At which strain along [010] under uniaxial stress does the minimum direct gap of Ta3VO10 (Pm) reach 1.536 eV, to within 0.007 eV? Calculations with PBE in VASP answer the question. The available runs cover -3, -2, -1 and 0 % and nothing in between.

We start at −2 % and obtain 1.625 eV. To see which way the value moves after a first result that is too high, we add a run at −1 % and obtain 1.581 eV. A linear estimate from the last two results points to about 0.0 %. We run the nearest available setting, 0 %, and get 1.536 eV. With the target reached within the tolerance, no further runs are needed. In total the search took three runs.

For reference, the runs appear below in the sequence in which they were made.

```
strain (%),minimum direct gap (eV)
-2,1.625
-1,1.581
0,1.536
```